**Data on In2Ni4CuAg (Pm): share of Ni replaced by Pd and the resulting lattice parameter c**

The aim is to find the share of Ni replaced by Pd at which the lattice parameter c of In2Ni4CuAg (Pm) reaches 5.49 Å, to within 0.01 Å. The lattice parameter c is calculated with PBEsol in SIESTA. Calculations are available only at the following settings: 0, 37.5, 62.5, 75 and 100 %.

The first setting tried is 75 %, and the value there is 5.60 Å.

That exceeds the target, but one point alone does not indicate which way to go. A second run at 37.5 % gives 5.49 Å.

This value is acceptable, being within the tolerance, and the search concludes with two runs in all.